Searching crystals of space group R3c that contain oxygen for a target electronic permittivity

Among 9 crystals of space group R3c that contain oxygen, the aim is to find one with an electronic permittivity of 5.014, within 0.040, by calculating the electronic permittivity with PBE in VASP for one candidate after another.

For each candidate, earlier calculations give the minimum direct gap shown in the table.

| candidate | minimum direct gap (eV) |
|---|---|
| AlGaO3 | 3.7 |
| MgHfO3 | 5.2 |
| ScAlO3 | 4.8 |
| MgTiO3 | 3.6 |
| MgZrO3 | 4.7 |
| NaNbO3 | 2.8 |
| ScInO3 | 2.7 |
| ZrZnO3 | 3.6 |
| AlBiO3 | 3.0 |

Earlier results for crystals of space group R3c that contain oxygen show that those with a larger minimum direct gap mostly have a lower electronic permittivity, which guides the choice among these candidates.

The first candidate is AlBiO3, and its electronic permittivity comes out as 6.018.

That is too high, so a crystal with a larger minimum direct gap comes next: MgZrO3, whose minimum direct gap is 4.7 eV. It gives 4.297.

By a linear estimate from the last two results, the target corresponds to a minimum direct gap of about 4.0 eV. The closest remaining candidate, AlGaO3 at 3.7 eV, gives 3.836.

Contrary to the rule of thumb, AlGaO3 moved the result away from the target. The minimum direct gap therefore does not decide everything, and the search continues. Since the result is too low, the next candidate has a smaller minimum direct gap. This is MgTiO3, at 3.6 eV, and it gives 5.035.

The crystal thus meets the target within the tolerance, and the search ended.